### Finding the biaxial strain in the (0001) plane that gives Mo2TeSe3 (P3m1) the wanted mean nearest-neighbour distance

At what biaxial strain in the (0001) plane does the mean nearest-neighbour distance of Mo2TeSe3 (P3m1) come to 2.585 Å, to within 0.001 Å? I looked for it with rev-vdW-DF2, run in VASP 6.6.1. I can only run it at -0.8, 0, +0.8 and +1.6 %.

At 0 %, the first result is 2.575 Å. Right now the value is too low. Since stretching a crystal usually moves its atoms apart, I moved to +0.8 %. The value there is 2.581 Å. A linear estimate through the last two runs points to about +1.33 %. +1.6 % is the nearest setting available, and it gives 2.587 Å. The target of 2.585 Å lies between the results for +0.8 % and +1.6 %. These two are neighbouring settings. Neither result is within the tolerance. The closer one is +1.6 %, with 2.587 Å. A straight line between the two results would reach the target at about +1.33 %.